Fermi velocity of TaRu (P4/mmm) as a function of biaxial strain in the (001) plane

At what biaxial strain in the (001) plane does the Fermi velocity of TaRu (P4/mmm) come to 5.00 ×10⁵ m/s, within 0.04 ×10⁵ m/s? Calculations with PBE in VASP answer this. The runs are restricted to -2, -1, 0, +1 and +2 %.

The search starts at +2 %, with 4.25 ×10⁵ m/s. The next run uses +1 % and gives 4.61 ×10⁵ m/s. It lies on the only remaining side, because the first run, at an extreme setting, was too low. A straight line through the last two runs reaches the target at about -0.1 %, and the nearest available setting, 0 %, gives 4.87 ×10⁵ m/s. A further step, to -2 %, yields 5.10 ×10⁵ m/s. By a straight line through the two latest runs, the target lies at about -1.1 %, so -1 % is next, giving 5.01 ×10⁵ m/s. This is within the tolerance of the target, and the search ends.